Screening crystals that contain tin for a target effective hole mass

Among 12 crystals that contain tin, one with an effective hole mass of 1.231 mₑ to within 0.060 mₑ is sought. Candidates are calculated one after another, using LAK in VASP. Geometries were taken from a prior relaxation with PBEsol.

Values of band gap for the candidates, as obtained in earlier calculations, are collected below.

```
candidate,band gap (eV)
Mg2GeSnO6 (R3),4.224
HfTiSn2Pb4O12 (I4mm),2.970
Mg2SiSnN4 (Pc),3.199
Mg6SiGeSn (Imm2),0.475
HfSnO3 (cubic perovskite),2.346
CsSnBrCl2 (P4/mmm),0.724
TiSnSe4 (P222_1),1.264
AlInGeSnO6 (R3),1.986
Ge3SnO8 (Immm),2.235
BaHfTiSnO6 (F-43m),2.829
Tl2CuAgSn4P8 (C2),0.376
SiGeSn2O8 (Cmmm),2.467
```

Earlier results show that for crystals that contain tin the effective hole mass is mostly larger when the band gap is larger. The choice of candidates follows this trend.

1. The search begins with Mg6SiGeSn, which gives 0.214 mₑ.
2. The result is too low. The next candidate therefore has a larger band gap: SiGeSn2O8, at 2.467 eV, which gives 1.440 mₑ.
3. A straight line through the last two results places the target at a band gap of about 2.127 eV. Of the remaining candidates, Ge3SnO8 comes closest, at 2.235 eV, and gives 1.366 mₑ.
4. A linear estimate from the last two results puts the target near a band gap of 1.812 eV. The nearest remaining candidate is AlInGeSnO6 (1.986 eV), which yields 1.585 mₑ.
5. The value for AlInGeSnO6 runs counter to the rule of thumb and moves away from the target. Factors other than the band gap evidently contribute, and further candidates are examined. As the result lies above the target, TiSnSe4 is chosen next for its smaller band gap of 1.264 eV. It yields 1.181 mₑ.

The value is within the tolerance of the target, so this is the crystal that was looked for, and five runs were needed.